Calculations with LAK, performed in VASP 6.6.1 for one candidate at a time, are used to find which of 8 crystals that contain tantalum has a density of states near the Fermi level of 0.79 states/eV per atom to within 0.02 states/eV per atom. All structures were first relaxed using PBE+D3(BJ), and the present calculations were performed on these relaxed structures.

Known values of the mean atomic mass are listed for each candidate in the table below.

| candidate | structure | mean atomic mass (u) |
|---|---|---|
| TaWS4 | P-6m2 | 82 |
| TaWSe3S | P3m1 | 106 |
| TaBiTe4 | P-6m2 | 150 |
| TaMoSeS3 | P3m1 | 75 |
| TaBiS4 | P-6m2 | 86 |
| TaReSe2S2 | R3m | 98 |
| ScTaTe2Se2 | P-6m2 | 107 |
| TaBiSe4 | P-6m2 | 118 |

The choice of candidates is guided by earlier results for crystals that contain tantalum, in which a higher mean atomic mass mostly accompanies a higher density of states near the Fermi level. The search begins with TaReSe2S2, which gives 0.62 states/eV per atom. This is too low, so a crystal with a higher mean atomic mass is taken next. The choice is TaBiSe4, with a mean atomic mass of 118 u, and it gives 0.69 states/eV per atom. A linear estimate from the last two results places the target near a mean atomic mass of 147 u. The nearest remaining candidate is TaBiTe4, with 150 u, which yields 0.80 states/eV per atom. This result matches the target within the tolerance, so the crystal is the one being looked for. The search required three runs.